### Screening of crystals that contain tantalum for a target formation energy

Which of 15 crystals that contain tantalum has a formation energy of −0.59 eV/atom, to within 0.05 eV/atom, is determined by calculating one candidate after another with PET-OMat-S in UPET 0.3.1.

Earlier calculations provide the mean nearest-neighbour distance of every candidate, as summarised in the table below.

| candidate | structure | mean nearest-neighbour distance (Å) |
|---|---|---|
| TaW7 | P-4m2 | 2.63 |
| TaNb2C3 | P2/m | 2.24 |
| TaNbGa6 | P4/mmm | 2.71 |
| TaNb5N6 | Amm2 | 2.24 |
| Ta2CN | Imm2 | 2.23 |
| Ta3Nb3Sb2 | R-3 | 2.74 |
| TaNb3Ge4Bi2Sb2 | I4mm | 2.80 |
| TaNbN2 | Fdd2 | 2.23 |
| Ta3V3Sb2 | Pmm2 | 2.63 |
| TaN | P-62m | 2.09 |
| Ta3Ge | Cu3Au type | 2.91 |
| TiTa2Nb2N5 | R3m | 2.18 |
| TaNb3Si8 | C222 | 2.57 |
| Ta5C3 | P6_3/mcm | 2.33 |
| TaC | P-62m | 2.15 |

For crystals that contain tantalum, a larger mean nearest-neighbour distance has been found in earlier results to go mostly with a higher formation energy, and the selection was guided accordingly.

The first candidate is TiTa2Nb2N5, for which a formation energy of −1.09 eV/atom is obtained. This result is too low, so a crystal with a larger mean nearest-neighbour distance is taken next: TaNb3Si8, with a mean nearest-neighbour distance of 2.57 Å. It gives −0.53 eV/atom. As the value exceeds the target, a candidate with a smaller mean nearest-neighbour distance is chosen, namely Ta5C3 (2.33 Å), which yields 0.09 eV/atom. For Ta5C3, the deviation from the target increased rather than decreased, indicating that the mean nearest-neighbour distance does not fully account for the result. The search proceeds nonetheless. Since the value is too high, the search moves to a smaller mean nearest-neighbour distance. For Ta2CN, with 2.23 Å, −0.80 eV/atom is obtained. Since the value is too low, the search moves to a larger mean nearest-neighbour distance. For TaNb2C3, with 2.24 Å, −0.56 eV/atom is obtained. As this value lies within the tolerance of the target, the search among the crystals was concluded with this candidate.